The task is to find, among 8 crystals of space group Amm2, a crystal with a band gap of 0.965 eV, within 0.100 eV. We calculate the band gap for one candidate after another, with PBEsol+D3(BJ) in GPAW 26.7.0. We take the crystal structures as relaxed earlier with PBEsol.

For every candidate the mean atomic mass is known in advance, as listed below.

| candidate | mean atomic mass (u) |
|---|---|
| AlB3N4 | 14.4 |
| Ga4SbAs3 | 78.2 |
| NaLiMg2F6 | 19.3 |
| Ga3AlN4 | 36.5 |
| AlGa2BN4 | 29.2 |
| Ga4SbN3 | 55.3 |
| AlGaB2N4 | 21.8 |
| Ca4SbPO | 47.0 |

The choice is guided by what earlier results show for crystals of space group Amm2. Within this group, a higher mean atomic mass mostly comes with a smaller band gap.

We start the search with AlGaB2N4 and obtain 2.978 eV. This is too high, so we turn to a crystal with a higher mean atomic mass: Ga3AlN4, whose mean atomic mass is 36.5 u. It gives 2.284 eV. The result is above the target. We therefore choose a candidate with a higher mean atomic mass, namely Ca4SbPO at 47.0 u, and obtain 1.004 eV. This is close enough to the target, so we have found the crystal in question.